Screening films with (100) faces for a target minimum direct gap

Goal: among 10 films with (100) faces, find one with a minimum direct gap of 3.188 eV within 0.100 eV. Each candidate is calculated in turn with PBEsol using GPAW. From earlier calculations, each candidate has a known mean nearest-neighbour distance:

| candidate | crystal structure | film | mean nearest-neighbour distance (Å) |
|---|---|---|---|
| Ga5SbAs4(100) | Imm2 | 8.2 Å | 2.4695 |
| NaZnAs(100) | P4/nmm | 8.2 Å | 2.6436 |
| ZrTiO4(100) | C2 | 7.3 Å | 1.8786 |
| SnSiO4(100) | I-4 | 13.1 Å | 1.6975 |
| Cd3Br4F2(100) | I4/mmm | 15.8 Å | 2.4124 |
| Sr2HfTiO6(100) | I4/m | 8.4 Å | 2.0424 |
| SrTiO3(100) | I4/mcm | 5.5 Å | 1.9596 |
| SnO2(100) | I4/m | 10.7 Å | 2.0359 |
| BaCdPF(100) | P4/nmm | 4.3 Å | 2.5294 |
| Si3GeC2(100) | Imm2 | 7.8 Å | 1.9603 |

The choice is guided by earlier results for films with (100) faces: where the mean nearest-neighbour distance is larger, the minimum direct gap is mostly smaller. With BaCdPF(100) as the starting point, the result is 0.937 eV. That is too low, so a crystal with a smaller mean nearest-neighbour distance is next: ZrTiO4(100), whose mean nearest-neighbour distance is 1.8786 Å. It gives 3.133 eV. Target reached: ZrTiO4(100) gives 3.133 eV, close enough to 3.188 eV, after two runs in all.